At which biaxial strain in the (100) plane does the minimum direct gap of TaPb2BiO6 (C2/m) come to 2.282 eV, within 0.003 eV? The question was answered with rev-vdW-DF2 calculations carried out in CP2K. Runs are available at -3, -2, -1 and 0 % and at no other settings, which means the setting in question can only be one of these.

Starting at −1 %, the calculation gives 2.273 eV. Being too low, this value calls for a second run to settle the direction, made at −2 % and giving 2.237 eV. The change took the value further from the target, so the next setting, 0 %, lies on the other side. It gives 2.281 eV. That is close enough to 2.282 eV to fall within the tolerance, and no further runs were needed.

Each run mentioned above appears in the table that follows, listed in the sequence in which it was made.

```
strain (%)  minimum direct gap (eV)
−1                            2.273
−2                            2.237
0                             2.281
```